Calculations with PBEsol in Quantum ESPRESSO are run on one candidate at a time to find which of 10 films with (110) faces that contain tin has a work function of 2.5 eV, within 0.1 eV.

Below is the mean nearest-neighbour distance of each candidate, taken from earlier calculations.

<table>
<tr><th>candidate</th><th>crystal structure</th><th>film</th><th>mean nearest-neighbour distance (Å)</th></tr>
<tr><td>Cu2AuSn(110)</td><td>Cmcm</td><td>10.0 Å</td><td>2.59</td></tr>
<tr><td>SnP(110)</td><td>I4mm</td><td>8.1 Å</td><td>2.62</td></tr>
<tr><td>ZnCo2Sn(110)</td><td>P4/mmm</td><td>4.3 Å</td><td>2.49</td></tr>
<tr><td>ZnSnSb2(110)</td><td>I-42d</td><td>6.7 Å</td><td>2.67</td></tr>
<tr><td>SrSnP(110)</td><td>P4/nmm</td><td>9.2 Å</td><td>2.63</td></tr>
<tr><td>Ni3Sn4(110)</td><td>C2/m</td><td>3.8 Å</td><td>2.51</td></tr>
<tr><td>LiMgSn(110)</td><td>half-Heusler</td><td>4.5 Å</td><td>2.83</td></tr>
<tr><td>Na2HgSn(110)</td><td>F-43m</td><td>7.6 Å</td><td>3.03</td></tr>
<tr><td>Sn(110)</td><td>I4_1/amd</td><td>6.2 Å</td><td>2.97</td></tr>
<tr><td>LiAg2Sn(110)</td><td>Heusler</td><td>4.6 Å</td><td>2.78</td></tr>
</table>

For films with (110) faces that contain tin, earlier data link a larger mean nearest-neighbour distance to a smaller work function in most cases, and this steers the selection.

A first calculation, for ZnCo2Sn(110), gives 4.5 eV.

As the value is above the target, Na2HgSn(110) is chosen next for its larger mean nearest-neighbour distance of 3.03 Å. It yields 2.5 eV.

Close enough to 2.5 eV, so this crystal is the one looked for.